### Going through crystals of space group P1 to match a transverse speed of sound

The goal is to find, among 12 crystals of space group P1, one with a transverse speed of sound of 1.727 km/s to within 0.100 km/s. We compute the transverse speed of sound candidate by candidate, using SevenNet-l3i5 in SevenNet.

From earlier calculations we already know the volume per atom of each candidate:

| candidate | volume per atom (Å³) |
|---|---|
| LuYSiGeO7 | 13.6 |
| Si4GeSnN8 | 11.0 |
| Cd2Ge2Bi2AsP | 30.0 |
| La9Pd2Pt4 | 28.2 |
| Al2Ga4PN5 | 12.5 |
| CsAlSiO4 | 16.9 |
| Cd4SiGe3As4P4 | 24.4 |
| ZrTiSi2N4O2 | 14.9 |
| AlGa3TeSeS2 | 26.9 |
| Zr3HfO8 | 12.1 |
| Si16GeC3 | 17.1 |
| ZrHfTi2N4O2 | 11.8 |

We can lean on earlier results here. For crystals of space group P1, a larger volume per atom mostly comes with a lower transverse speed of sound.

Starting with ZrTiSi2N4O2, we get a transverse speed of sound of 3.535 km/s.

The result exceeds the target, and the search turns to a larger volume per atom. The choice is Cd4SiGe3As4P4, at 24.4 Å³, which yields 2.139 km/s.

Taking a straight line through the last two results, the target lands at a volume per atom near 27.2 Å³, so we try AlGa3TeSeS2, at 26.9 Å³, and get 1.763 km/s.

Here we have it: this crystal is the one we wanted.